### TiPdGe (P-62m): adjusting share of Pd replaced by Co to reach a set volume per atom

At what share of Pd replaced by Co does TiPdGe (P-62m) have a volume per atom of 15.93 Å³, within 0.10 Å³? SevenNet-0 runs in SevenNet 0.13.0 are used to find out. At 0, 33.3, 66.7 and 100 % a run is possible, and at no other setting.

At 66.7 %, the first result is 14.43 Å³. Too low so far. With a single point the direction is unknown, so 100 % is tried next, giving 13.79 Å³. Moving that way was a mistake. A run at 33.3 %, on the other side, yields 15.17 Å³. Going the same way, the search continues at 0 %. Result: 15.96 Å³. This lies within the tolerance. Done in four runs.